Here the pressure serves as the setting to be tuned. The goal is a change in volume per atom of -8.011 % for ScTaGe2O6 (Fm-3m), within 0.300 %, as calculated with PBE in Quantum ESPRESSO. The calculations are available only at the following settings: 4, 8, 12 and 16 GPa.

The initial setting is 12 GPa. It gives -6.264 %. Since the value is too high and one run gives no direction, the next run is at 8 GPa. It yields -4.403 %. A linear estimate from the last two results points to about 15.8 GPa. The run at 16 GPa, the closest available setting, gives -7.954 %. This result lies within the tolerance, so the search ends here.